# Crystals that contain indium screened by band gap

Task: among 10 crystals that contain indium, find one with a band gap of 5.22 eV (tolerance 0.10 eV). Method: HSE06, in VASP 6.6.1, one candidate per run. The geometries used here come from a relaxation with r2SCAN.

The table gives the known mean atomic mass of each candidate.

| candidate | structure | mean atomic mass (u) |
|---|---|---|
| ZnInBiTe | R3m | 129 |
| AlIn2P2N | P3m1 | 55 |
| Al2GaInSb4 | P1 | 91 |
| Sc3Ga2InN6 | C2/c | 39 |
| Sc3InN4 | C2/c | 38 |
| GaIn2Sb3 | P3m1 | 111 |
| In2SbAs | P-6m2 | 107 |
| Al2In3AsP4 | R3m | 60 |
| LaSc4InN6 | C2/m | 43 |
| InPO4 | I4_1/amd | 35 |

Trend for crystals that contain indium from earlier results: higher mean atomic mass, mostly smaller band gap. The candidates are chosen accordingly.

First, Sc3Ga2InN6. Result: 2.75 eV. The result falls short of the target. Next: InPO4, whose mean atomic mass is lower (35 u). Result: 5.16 eV. This meets the target of 5.22 eV, so the search ends with this crystal.